### Tuning the band gap of Al2O3 (R-3c) through the biaxial strain in the (0001) plane

This search aims to find the biaxial strain in the (0001) plane at which Al2O3 (R-3c) attains a band gap of 6.318 eV, to within 0.050 eV, using PBE calculations in Quantum ESPRESSO. Because the runs could be performed only at -2, -1, 0, +1 and +2 %, the search for the wanted value is restricted to these settings.

The search opens with a run at +1 %, which gives 5.675 eV.

This is too low, and a single run does not show which way to go, so a second run is made at 0 %. It gives 5.975 eV.

A linear estimate from the last two runs points to about −1.1 %, so we run at −1 %, the closest available setting, and obtain 6.172 eV.

A straight line through the last two runs reaches the target at about −1.7 %. The nearest available setting is −2 %, which gives 6.338 eV.

That is close enough to the target of 6.318 eV, and the search is complete after four runs.